We searched for the pressure that gave NbC (rock salt) a volume per atom of 10.89 Å³, within 0.01 Å³. The calculations used PBEsol in GPAW. Runs were possible only at 0, 1.5, 3 and 4.5 GPa.

The first run was at 3 GPa. It gave 10.86 Å³. The current value was too low. The next step followed from the fact that pressure lowers the volume per atom. We chose 1.5 GPa. It gave 10.91 Å³. No setting met the tolerance. The target of 10.89 Å³ lay between the results of two neighbouring settings, 1.5 GPa and 3 GPa. Of the two, 1.5 GPa came closer, with 10.91 Å³. Joining the two results by a straight line gave about 2.1 GPa for the target.